Search among 10 crystals of space group P31m that contain oxygen for a formation energy of -1.426 eV/atom within 0.040 eV/atom, calculating one candidate at a time with PBEsol in VASP. Known mean atomic mass of the candidates:

| candidate | mean atomic mass (u) |
|---|---|
| MgZn5O6 | 37 |
| Zn2CdO3 | 49 |
| Na6Te5O | 66 |
| MgZn9Sn2O12 | 43 |
| Zn6Te5O | 87 |
| K3As5O9 | 37 |
| MgZn2Cd3O6 | 49 |
| Mg5ZnO6 | 24 |
| Rb3As5O9 | 46 |
| Cs3As5O9 | 54 |

In earlier results for crystals of space group P31m that contain oxygen, the formation energy is mostly higher when the mean atomic mass is higher. This is used to pick candidates.

First candidate: Zn6Te5O, formation energy -0.499 eV/atom. This is too high, so a crystal with a lower mean atomic mass is taken next: Zn2CdO3, whose mean atomic mass is 49 u. It gives -1.308 eV/atom. Linear estimate from the last two results: mean atomic mass about 43 u. Closest remaining is MgZn9Sn2O12, at 43 u, giving -1.460 eV/atom. This crystal lies within tolerance of the target, and the search is complete.